Among 10 crystals that contain rubidium, one with a band gap of 1.2 eV, within 0.1 eV, was sought. Each candidate was calculated in turn with LDA in GPAW. Relaxation of the structures had been done with PBEsol, ahead of the calculations listed here.

Known values of the mean atomic mass for the candidates were as follows:

```
candidate            mean atomic mass (u)
Rb2K2ZnP2 (R3m)                     53.78
RbLiIBr (R3m)                       74.80
CsRbIn2BrCl5 (Imm2)                 70.52
CsRbSCl6 (P4/nmm)                   51.46
CsRbAu2Te2 (Pmm2)                  144.59
Rb2KTaO8 (I-42m)                    43.25
RbAlO2 (Fd-3m)                      36.11
Rb2Pt3S4 (Fmmm)                     98.27
RbTe (Pbam)                        106.53
RbLiTa2O6 (Fm-3m)                   55.03
```

Among crystals that contain rubidium, earlier results had shown that the band gap was mostly smaller where the mean atomic mass was higher. The candidates were picked with this in mind.

The first candidate was RbLiTa2O6, with a band gap of 2.1 eV. The result was too high. Next came RbLiIBr, with a higher mean atomic mass of 74.80 u, which gave 3.1 eV. With RbLiIBr, the result moved away from the target despite its mean atomic mass. The rule of thumb did not hold here, and the search went on. Being too high, the result pointed to a higher mean atomic mass. RbTe (106.53 u) was calculated next and gave 0.8 eV. A straight line through the last two results put the target at a mean atomic mass of about 101.01 u. Of the candidates left, Rb2Pt3S4 came nearest, at 98.27 u, and gave 1.3 eV. This one fell within the tolerance and was taken as the result of the search for 1.2 eV.